A band gap of 2.197 eV, within 0.100 eV, is the target. The 13 candidates are crystals that contain scandium, and each is calculated individually with PBE in FLEUR MaX-R8.1. The structures were not relaxed at the level used here. They were relaxed beforehand with PBEsol.

The table below gives the known mean atomic mass for every candidate.

| candidate | mean atomic mass (u) |
|---|---|
| Sc2GaN3 (Immm) | 33.61 |
| ScAl2N3 (P3m1) | 23.49 |
| CuScO2 (R-3m) | 35.12 |
| ScGaSb2 (R-3m) | 89.55 |
| YSc4AlN6 (P4mm) | 31.65 |
| Li2ScRhO4 (P-3m1) | 28.22 |
| Sc2Ge2Te5 (P-3m1) | 97.02 |
| ScHF2 (P4/mmm) | 20.99 |
| YSc2In3N6 (C2/m) | 50.61 |
| Sc5Al2N7 (C2/m) | 26.91 |
| ScAgO2 (R-3m) | 46.21 |
| Sc2TaNbFe2Ru2 (P4mm) | 84.70 |
| ScAlCu2O4 (P-3m1) | 32.88 |

Earlier results for crystals that contain scandium show that those with a higher mean atomic mass mostly have a smaller band gap. This guides the choice of candidates.

The search starts with ScHF2, which gives 3.054 eV.

The result is above the target. The next candidate, ScAgO2, has a higher mean atomic mass of 46.21 u and gives 2.248 eV.

The search concludes with ScAgO2. Its result of 2.248 eV meets the target of 2.197 eV.